The mean nearest-neighbour distance of BaCaHfTiO6 (I-4) depends on the pressure. Which pressure gives 2.0526 Å, within 0.0020 Å? PET-OMAD-S+D3(BJ) calculations in UPET are used to find out. Runs are available only at 0, 2.5, 5, 7.5 and 10 GPa.

First run: 0 GPa, giving 2.0892 Å.

The value so far is too high. Since pressure usually brings the atoms closer together, the next setting is 5 GPa. It gives 2.0697 Å.

The last two runs, joined by a straight line, point to about 9.4 GPa. The closest available setting is 10 GPa, which gives 2.0526 Å.

That is close enough to 2.0526 Å. Search done after three runs.